### Finding a crystal with a given minimum direct gap among crystals that contain fluorine

Among 8 crystals that contain fluorine, we look for one with a minimum direct gap of 7.225 eV ± 0.200 eV. Candidates are calculated one by one with LDA in ABINIT. The mean nearest-neighbour distance of every candidate is known from earlier calculations and listed below.

```
candidate        mean nearest-neighbour distance (Å)
SrF2 (fluorite)                                2.450
LiF (rock salt)                                1.953
Y2BrNF2 (P-6m2)                                2.350
KHF2 (I4/mcm)                                  1.515
CaPbF6 (Fm-3m)                                 2.073
BaF2 (fluorite)                                2.624
CaSiF6 (Fm-3m)                                 1.742
CdF2 (fluorite)                                2.294
```

Earlier calculations on crystals that contain fluorine show mean nearest-neighbour distances and minimum direct gaps mostly moving in opposite directions: a larger mean nearest-neighbour distance tends to come with a smaller minimum direct gap. The search relies on this.

The search starts with BaF2, which yields 6.856 eV. Since the value falls short of the target, we pick SrF2, with a smaller mean nearest-neighbour distance of 2.450 Å. Its result is 7.087 eV. With this result, the crystal fits the target of 7.225 eV, and no further candidates are needed. The search took two runs.